# Identifying a crystal with a prescribed shear modulus among crystals that contain iodine

This section searches 11 crystals that contain iodine for one whose shear modulus equals 4.38 GPa, allowing a deviation of 0.90 GPa. Each candidate is calculated separately in SIESTA with LDA. The formation energy of each candidate is known from earlier calculations and is listed in the following table.

| candidate | structure | formation energy (eV/atom) |
|---|---|---|
| Be2PI | P3m1 | -0.2374 |
| CuAgI2 | P3m1 | -0.3512 |
| Li6IBrCl4 | Cmmm | -1.9843 |
| MgZnAsI | P3m1 | -0.4798 |
| Zn2PI | P3m1 | -0.3079 |
| Zn2AsI | R3m | -0.2677 |
| Mg2PI | P3m1 | -0.7452 |
| Li4I3Cl | P3m1 | -1.6515 |
| MgZnPI | P3m1 | -0.5130 |
| WPI | P-6m2 | 0.1114 |
| Be2AsI | P3m1 | -0.1559 |

As earlier results for crystals that contain iodine show, those with a higher formation energy mostly have a higher shear modulus as well, and this relationship informs the order in which candidates are examined.

Starting with Zn2PI, the calculated shear modulus is 17.04 GPa. This value is too high, so a crystal with a lower formation energy is considered next: Mg2PI, whose formation energy is -0.7452 eV/atom. It gives 8.76 GPa. To lower the result, a candidate with a lower formation energy is selected, namely Li4I3Cl (-1.6515 eV/atom). It yields 4.89 GPa. This crystal is therefore the one that was sought, and the search ends after three runs.